In this section I try to find which of 10 crystals that contain nitrogen has a band gap of 3.50 eV to within 0.10 eV, calculating the band gap of one candidate after another with r2SCAN in VASP. For the structures, I used geometries that had been relaxed earlier with PBEsol.

Since the mean atomic mass is already available for every candidate, it is given in the following table.

| candidate | structure | mean atomic mass (u) |
|---|---|---|
| Y3GaN4 | P-4m2 | 49.06 |
| Ti2N2O | Cmc2_1 | 27.95 |
| YAl2Ga2InN6 | Cm | 40.10 |
| AlW2N | P6_3/mmc | 102.17 |
| ZrCrN2 | R-3m | 42.81 |
| ScAl5N6 | P3m1 | 21.99 |
| Mg2CdC3N6 | C2/m | 23.42 |
| Y6ScGaN8 | P2/m | 47.51 |
| NbCrN2 | P3m1 | 43.23 |
| Al4GaBN6 | P3m1 | 22.71 |

Since earlier results for crystals that contain nitrogen show that a higher mean atomic mass generally comes with a smaller band gap, this was used as a guide in the search.

1. The first candidate is Y6ScGaN8, whose band gap comes out as 0.72 eV.
2. The result is too low, which points to a lower mean atomic mass. The next candidate is therefore Al4GaBN6, with a mean atomic mass of 22.71 u, and it gives 4.00 eV.
3. The last two results give a straight line that reaches the target at a mean atomic mass of roughly 26.49 u, and Ti2N2O, whose mean atomic mass of 27.95 u is nearest among those left, gives 2.45 eV.
4. Drawing a straight line through the last two results, the target would be reached at a mean atomic mass of about 24.40 u, so the nearest remaining candidate, Mg2CdC3N6 (23.42 u), was calculated next and gives 3.41 eV.

This value is sufficiently close to the target, so this crystal is the one the search was aiming for.